A search was made for the pressure at which the volume per atom of Na4IrRuO6 (C2) equals 10.62 Å³ to within 0.03 Å³, using PBEsol as implemented in Quantum ESPRESSO 7.5. Calculations are available only at 0, 2, 4 and 6 GPa, so the search is confined to these settings.

The value obtained at 0 GPa, the starting point, is 11.20 Å³.

It is known that pressure lowers the volume per atom. As the result so far was too high, the search continued with 2 GPa, yielding 10.99 Å³.

A straight line through the last two results reaches the target at about 5.5 GPa. The nearest available setting is 6 GPa, which gives 10.63 Å³.

That result falls within the tolerance, which brought the search to an end.